Task: among 11 crystals of space group C2/m, find one with a transverse speed of sound of 5.77 km/s ± 0.20 km/s. Candidates are calculated one by one with PET-MAD-S 1.6+D3(BJ) in UPET.

The candidates are listed with their known mean atomic masses:

| candidate | mean atomic mass (u) |
|---|---|
| K4AgAuP2 | 65.4 |
| Sc5In2N7 | 39.5 |
| Sc5InN6 | 35.3 |
| YSc5N6 | 33.1 |
| ZrHfMo4O16 | 41.3 |
| Sb4Te5Se | 120.4 |
| Li2LaBiS4 | 61.3 |
| Y2Sc2InN5 | 45.3 |
| NaIn2AgS4 | 61.1 |
| ScInN2 | 46.9 |
| Sc5AlN6 | 28.0 |

In earlier results for crystals of space group C2/m, the transverse speed of sound is mostly lower where the mean atomic mass is higher. This was taken as a guide for the search among crystals of space group C2/m.

The search begins with Sc5AlN6, which gives 6.25 km/s. This is too high, so a crystal with a higher mean atomic mass is taken next: Sc5InN6, with 35.3 u. It gives 5.41 km/s. From a straight line through the latest two points, a mean atomic mass of about 32.2 u is expected. YSc5N6 (33.1 u) is calculated next: 5.84 km/s. This matches the target within the tolerance, and the search ends with this crystal.